### Finding the right strain along [11-20] under uniaxial stress for a chosen uniaxial stress in Ge (P6_3/mmc)

The question here is which strain along [11-20] under uniaxial stress brings the uniaxial stress of Ge (P6_3/mmc) to -1.02 GPa, within 0.10 GPa. We answer it with LDA calculations in CP2K. Only -1, -0.5, +0.5 and +1 % are available as settings for the runs.

To begin with, a run at -0.5 % gives -0.70 GPa. The value so far is too high. Since more stretching needs more tensile stress, the next setting to try is -1 %, which gives -1.44 GPa. No setting hits the target. The target of -1.02 GPa lies between the results for -1 % and -0.5 %, two neighbouring settings, yet neither comes within the tolerance. The closest is -0.5 %, at -0.70 GPa. A straight line between the two results would reach the target at about -0.72 %.